Which of 14 films that contain sulfur has an electron affinity of 2.7 eV, within 0.1 eV? We calculate the electron affinity with LDA in SIESTA 5.4.2, one candidate at a time. For each candidate, the mean nearest-neighbour distance is known from earlier calculations, as shown in the table.

```
candidate	crystal structure	film	mean nearest-neighbour distance (Å)
MgCdTeS(11-20)	R3m	4.3 Å	2.4834
CdS(110)	zinc blende	18.5 Å	2.4771
GaInTeS(100)	Pmn2_1	4.1 Å	2.5743
Cd2TeS(110)	–	9 Å, S at the surface	2.5680
CdHgSeS(11-20)	P3m1	6.4 Å	2.5080
MgSnCS(11-20)	R3m	3.8 Å	2.1403
Y3P3S2O10(100)	–	10 Å, S at the surface	1.7226
HfSO(001)	P2_13	11.3 Å	2.1453
Hg3TeS2(110)	–	7 Å, S at the surface	2.6223
CdHgS2(11-20)	R3m	4.1 Å	2.4392
SrCu2S2(101)	I4/mmm	10.7 Å	2.4207
CaMgS2(10-10)	R-3m	4.5 Å	2.5599
Al2S3(10-10)	R-3c	7.0 Å	2.2579
CaSO4(001)	Cmcm	10.5 Å	1.6206
```

Earlier results for films that contain sulfur show that those with a larger mean nearest-neighbour distance mostly have a larger electron affinity. We use this to guide the choice.

1. Our first run is for MgCdTeS(11-20), which gives 3.4 eV.
2. Since we are above the target, we move to a smaller mean nearest-neighbour distance and try Al2S3(10-10), with a mean nearest-neighbour distance of 2.2579 Å. This gives 4.1 eV.
3. The result for Al2S3(10-10) is further off, although the rule of thumb said otherwise. This shows that the mean nearest-neighbour distance does not tell the whole story. We go on. Since we are above the target, we move to a smaller mean nearest-neighbour distance and try Y3P3S2O10(100), with a mean nearest-neighbour distance of 1.7226 Å. This gives 2.7 eV.

This is within the tolerance, so this crystal is the one we were looking for.